To find out at which share of S replaced by Se the ionisation energy of As2S3 (single layer) equals 6.056 eV to within 0.030 eV, a series of HSE06 calculations was run in VASP. The crystal structures used here had already been relaxed with PBE before these calculations were carried out. Only the settings 0, 33.3, 83.3 and 100 % were available for the runs.

At 33.3 %, the first calculation gives 6.365 eV.
As the value so far is too high and one run gives no direction, a second calculation at 100 % was carried out, with the result 6.037 eV.
That is within the tolerance, so this run concluded the search.
By interpolating between the runs, exactly 6.056 eV would correspond to a setting of about 96.1 %.